This search finds the pressure for which Mg5ZnO6 (Cmmm) reaches a mean nearest-neighbour distance of 2.070 Å, with a tolerance of 0.002 Å. Runs use PBEsol in VASP 6.6.1. Runs are possible only at 0, 4, 8 and 12 GPa.

The search begins at 0 GPa, with a result of 2.102 Å.

The value is too high. Since pressure usually brings the atoms closer together, the next run uses 4 GPa, which gives 2.085 Å.

A linear estimate from the last two runs puts the target at about 7.5 GPa. The run at 8 GPa, the closest setting, gives 2.070 Å.

With this result inside the tolerance, the search ends. It took three runs.

All runs are collected in the following table in the order of execution.

| pressure (GPa) | mean nearest-neighbour distance (Å) |
|---|---|
| 0 | 2.102 |
| 4 | 2.085 |
| 8 | 2.070 |